### Search among films that contain magnesium for a target surface energy

A crystal with a surface energy of 1.60 J/m², within 0.05 J/m², is sought among 9 films that contain magnesium. One candidate at a time is calculated with PBE in VASP 6.6.1. For each candidate, the mean nearest-neighbour distance has been calculated before. These values are summarised in the table that follows.

```
candidate         crystal structure    film  mean nearest-neighbour distance (Å)
CaMg(11-20)                    R-3m  14.8 Å                               3.3917
Mg3Zn2O5(100)                  C2/m  17.5 Å                               2.0575
MgCdO2(110)                  P4/mmm   9.2 Å                               2.1949
MgZn2SeS2(11-20)               P3m1   7.9 Å                               2.3507
SrMg2(10-10)               P6_3/mmc  11.2 Å                               3.3122
MgHfN2(110)                   I-42d   5.1 Å                               2.0043
MgCd2O3(10-10)                P-3m1   8.4 Å                               2.1426
MgZn5O6(10-10)                 P31m   4.9 Å                               1.9158
Sr2MgWO6(100)                  I4/m  11.3 Å                               2.0179
```

Earlier results for films that contain magnesium show that those with a larger mean nearest-neighbour distance mostly have a lower surface energy. This guides the choice among the candidates.

The first candidate is Mg3Zn2O5(100), with a surface energy of 2.34 J/m². The value lies above the target. The next choice is MgZn2SeS2(11-20), with a larger mean nearest-neighbour distance of 2.3507 Å. It gives 0.35 J/m². A linear estimate from the last two results places the target near a mean nearest-neighbour distance of 2.1665 Å. The closest remaining candidate is MgCd2O3(10-10), at 2.1426 Å, which gives 1.63 J/m². This crystal is the one that was sought. Its value matches the target of 1.60 J/m² within the tolerance.